In this exercise we look for the biaxial strain in the (001) plane at which ZrTiO4 (P2/c) has a density of 4.430 g/cm³, within 0.006 g/cm³. The calculations are done with PBEsol in VASP. The setting cannot be varied freely here, because results can be obtained at -2.4, -1.2, 0, +1.2 and +2.4 % and at no other values.

Our first run is made at +2.4 %, and it gives 4.335 g/cm³.

So far the value is too low. Since stretching a crystal usually lowers its density, the next setting should lie on the side that corrects this, and we therefore try +1.2 %, which gives 4.370 g/cm³.

The straight line through the two latest runs meets the target at about -0.9 %. Taking the nearest available setting, -1.2 %, we find 4.426 g/cm³.

The result is within the tolerance of the target, so we stop here, having made three runs.